Screening crystals of space group Pca2_1 by band gap

This search asks which of 14 crystals of space group Pca2_1 has a band gap of 1.384 eV to within 0.200 eV. Candidates are calculated one by one with PBEsol, using VASP 6.6.1. From earlier calculations, the candidates have the following volumes per atom.

```
candidate  volume per atom (Å³)
MgZnSe2                  24.231
LiSnNO                   12.945
PdTeS                    21.427
HfO2                     10.885
AlBN2                     7.829
LiSiNO                    9.824
IrSbSe                   19.733
ScAlN2                   11.697
PdPtS4                   16.527
IrSbTe                   21.882
ZrS2                     19.449
ZnSnO3                   11.118
IrSbS                    18.268
PdTeSe                   21.386
```

For crystals of space group Pca2_1, earlier results suggest that as the volume per atom rises, the band gap tends to fall. That helps in choosing which candidate to try.

Our first choice is PdTeS, with a result of 0.000 eV. The result is below the target. Next is PdPtS4, with a smaller volume per atom of 16.527 Å³, which gives 0.000 eV. We need a higher value, so we choose ScAlN2 with its smaller volume per atom of 11.697 Å³. It gives 1.268 eV. This crystal is the one we were looking for.